### Matching a required surface energy within a set of films that contain tungsten

The task was to find which of 11 films that contain tungsten has a surface energy of 1.784 J/m², within 0.080 J/m². The surface energy was calculated for one candidate at a time with PET-OMat-S in UPET. Previously calculated mean nearest-neighbour distances of the candidates are listed below.

```
candidate,crystal structure,film,mean nearest-neighbour distance (Å)
ZrWC2(11-20),P-6m2,7.7 Å,2.1261
W3Mo2(110),I4/mmm,6.7 Å,2.6782
TaW6(10-10),R-3,3.4 Å,2.5550
Hf3WO8(100),Cmmm,6.8 Å,1.9910
NbW(100),Cmmm,9.6 Å,2.7156
W6C5(110),C2/m,13.1 Å,2.0784
TiWPC(11-20),R3m,7.8 Å,2.1801
MgWO4(001),P2/c,9.9 Å,1.8863
WP(100),I4_1md,8.0 Å,2.4175
WSi2(110),I4/mmm,11.3 Å,2.5521
WPbO4(001),I4_1/a,12.2 Å,1.9463
```

The candidates were ordered using a trend found in earlier results for films that contain tungsten: those with a larger mean nearest-neighbour distance mostly had a higher surface energy.

1. The initial candidate, TiWPC(11-20), yielded a surface energy of 1.923 J/m².
2. Too high. The next candidate, ZrWC2(11-20), had a smaller mean nearest-neighbour distance (2.1261 Å) and gave 3.011 J/m².
3. The rule of thumb failed for ZrWC2(11-20), whose result moved further from the target. The mean nearest-neighbour distance was clearly not the only influence, and the search proceeded. With the result too high, the search moved to a smaller mean nearest-neighbour distance: MgWO4(001) (1.8863 Å), which gave 1.244 J/m².
4. A linear estimate from the last two results placed the target near a mean nearest-neighbour distance of 1.9596 Å. The closest remaining candidate, WPbO4(001) at 1.9463 Å, returned 0.218 J/m².
5. The result for WPbO4(001) moved away from the target, contrary to the rule of thumb, so the mean nearest-neighbour distance was not all that counted. The search continued. Since the value fell short of the target, W6C5(110) was chosen for its larger mean nearest-neighbour distance of 2.0784 Å. The result was 1.838 J/m².

This crystal fulfilled the target, 1.784 J/m², and the search ended after five runs.